The volume per atom of TaVSiC (R3m) is calculated at several values of biaxial strain in the (0001) plane with PBE in GPAW 26.7.0, until it reaches 13.14 Å³ to within 0.02 Å³. Runs can be carried out at -1.2, 0, +1.2 and +2.4 %, and nowhere in between.

The first run, at 0 %, gives 13.00 Å³.

At this stage the result is too low. It is known that stretching a crystal usually gives it more volume, so the search moved to +1.2 %, which gave 13.14 Å³.

This meets the target within the tolerance, so the search is complete after two runs.